Aim of this experiment: find, among 11 crystals of space group P3m1, one with a minimum direct gap of 1.21 eV (tolerance 0.07 eV). Method: r2SCAN+rVV10 in VASP 6.6.1, one candidate after the other. The calculations used structures that had first been relaxed with r2SCAN.

Each candidate is listed below with its mean atomic mass, which is known in advance.

```
candidate,mean atomic mass (u)
GaSb3N4,61.38
AlIn3P4,61.92
Zn3Te2Se,88.39
AlIn3Sb4,107.31
ZnCdSeS,72.21
ZrSi3C4,27.94
GaBN2,27.14
Cd3Te2S,104.08
ZrHfTiO6,45.95
AlIn3As4,83.89
Al3SbAs2,58.76
```

The choice is guided by earlier results for crystals of space group P3m1. In those, crystals with a higher mean atomic mass mostly show a smaller minimum direct gap. The first candidate is Zn3Te2Se. Its minimum direct gap comes out as 1.13 eV. That is too low, so a crystal with a lower mean atomic mass is next: AlIn3As4, with a mean atomic mass of 83.89 u. It gives 0.52 eV. The result for AlIn3As4 moved away from the target, against the rule of thumb. So the mean atomic mass is not all that counts. We continue the search. Since we are below the target, we move to a lower mean atomic mass. AlIn3P4, at 61.92 u, gives 1.50 eV. Linear estimate from the last two points: a mean atomic mass of about 68.42 u. The closest remaining candidate is ZnCdSeS, at 72.21 u, and it yields 1.24 eV. The search is complete: this is the crystal we were after, found after four runs.